The goal is a volume per atom of 11.290 Å³, within 0.010 Å³, for MgSiN2 (P3m1). The setting to adjust is the biaxial strain in the (0001) plane, and each run uses SevenNet-l3i5 in SevenNet. Runs can only be set up at the following settings: 0, +0.5, +1 and +1.5 %.

At 0 %, the first run gives 11.212 Å³. So far the result is too low, and it is known that stretching a crystal usually gives it more volume. The search therefore continues with +1 % and obtains 11.372 Å³. Next, a linear estimate from the last two runs gives about +0.49 %, so the run is made at +0.5 %. It gives 11.292 Å³. That is close enough to 11.290 Å³ to lie within the tolerance, so the search stops after three runs.